The aim is to find, among 10 crystals that contain lead, a crystal with a maximum zone-centre phonon frequency without LO shift of 407.91 cm⁻¹, allowing 20.00 cm⁻¹. Calculations with MACE-MPA-0 in MACE are done for one candidate after another.

As a starting point, the following table gives the mean nearest-neighbour distance of each candidate, taken from earlier calculations.

| candidate | mean nearest-neighbour distance (Å) |
|---|---|
| GePb3C2 (Cm) | 2.38 |
| CaHf2Pb2 (P4/nmm) | 3.07 |
| ZrHfPb2O6 (Pmm2) | 2.15 |
| CdRh2Pb3 (Fmm2) | 2.88 |
| BaSrPb2O6 (Fm-3m) | 2.34 |
| Pb7Se5S2 (R-3m) | 3.07 |
| HfTiPb3O7 (I4mm) | 2.15 |
| LuNbPb2O6 (Fm-3m) | 2.22 |
| Mn5PbTe5Se (P3m1) | 2.74 |
| Zn3Ni3Pb2 (Pmm2) | 2.57 |

Earlier results for crystals that contain lead show that those with a larger mean nearest-neighbour distance mostly have a lower maximum zone-centre phonon frequency without LO shift. This trend guides the choice among the candidates. A first calculation on CdRh2Pb3 yields 136.81 cm⁻¹. Being below the target, this result leads us to Zn3Ni3Pb2, which has a smaller mean nearest-neighbour distance of 2.57 Å. The calculation returns 206.17 cm⁻¹. Since the value is too low, we move to a crystal with a smaller mean nearest-neighbour distance, namely BaSrPb2O6 at 2.34 Å. Its result is 669.33 cm⁻¹. A straight line through the last two results puts the target at a mean nearest-neighbour distance of about 2.47 Å. Among the remaining candidates, GePb3C2 comes nearest, at 2.38 Å, and it gives 416.18 cm⁻¹. That crystal meets the target within the tolerance, so the search concludes here, having taken four runs.